At which strain along the line at right angles to a shortest lattice vector under uniaxial stress does the minimum direct gap of Ge2TeSe (single layer) reach 1.216 eV, within 0.008 eV? Calculations with GLLB-SC in GPAW answer this question. With r2SCAN+rVV10, the crystal structures had been relaxed prior to the calculations reported here. Only the following settings are available for the runs: -2, -1, 0, +1 and +2 %.

The first run, at 0 %, gives 1.176 eV.
This is below the target, and one run does not show which way to go, so a second run is made at -2 %. It gives 1.131 eV.
Drawing a straight line through the last two results puts the target near +1.8 %, so the next run is at +2 %. It gives 1.232 eV.
The last two runs, joined by a straight line, point to about +1.4 %. Taking the nearest setting, +1 %, gives 1.191 eV.
Neither +1 % nor +2 % comes within the tolerance, although their results enclose 1.216 eV and no setting lies between them. Of the two, +2 % is closer, with 1.232 eV. Interpolating linearly gives about +1.6 % as the point where 1.216 eV would be reached.

In the table that follows, each run is given in the order in which it was performed.

| strain (%) | minimum direct gap (eV) |
|---|---|
| 0 | 1.176 |
| -2 | 1.131 |
| 2 | 1.232 |
| 1 | 1.191 |